**Finding the share of Ti replaced by Ni that gives Ti (fcc) the wanted density**

This search looks for the share of Ti replaced by Ni at which the density of Ti (fcc) equals 9.039 g/cm³, with a tolerance of 0.200 g/cm³. The calculations are done with PBE in VASP. Only the settings 0, 25, 50, 75 and 100 % can be computed.

Run one is made at 75 % and gives 7.914 g/cm³. A second point is needed, as the first is too low and says nothing about the trend. At 100 % the value is 8.968 g/cm³. The target was 9.039 g/cm³. This result is within the tolerance, so no further run is needed.